For SiC2N4 (Pn-3m), the pressure is adjusted until the mean nearest-neighbour distance comes to 1.266 Å, within 0.001 Å. The mean nearest-neighbour distance is calculated with PBEsol in the unnamed plane-wave code. Runs are available only at 0, 1, 2, 3 and 4 GPa.

Run one is at 0 GPa and gives 1.274 Å. The last result was too high. The next setting was chosen on the side indicated by a known effect. That effect is that pressure usually brings the atoms closer together. With 1 GPa, the value is 1.272 Å.

A linear estimate from the last two runs puts the target near 4.0 GPa. The closest setting is 4 GPa, which gives 1.263 Å. A straight line through the last two results meets the target near 3.0 GPa. The run at 3 GPa gives 1.266 Å. No further runs are needed. The tolerance is met.